Protocol: the pressure needed for a target Fermi velocity of HfMoN2 (P-6m2)

At which pressure does the Fermi velocity of HfMoN2 (P-6m2) come to 2.41 ×10⁵ m/s, within 0.01 ×10⁵ m/s? I settle this with PBE calculations in GPAW. The set of settings I can compute is fixed to 0, 3, 6, 9 and 12 GPa, and no other setting can be checked.

Run 1 is at 0 GPa. It gives 2.28 ×10⁵ m/s.

Because the starting setting was already at the edge of the range and its result was too low, the search can only move in one direction. I take 3 GPa and obtain 2.33 ×10⁵ m/s.

I estimate the target at about 7.8 GPa with a straight line through the previous two runs. Running at 9 GPa, the nearest setting, I obtain 2.42 ×10⁵ m/s.

The result lies within the tolerance. I end the search after three runs.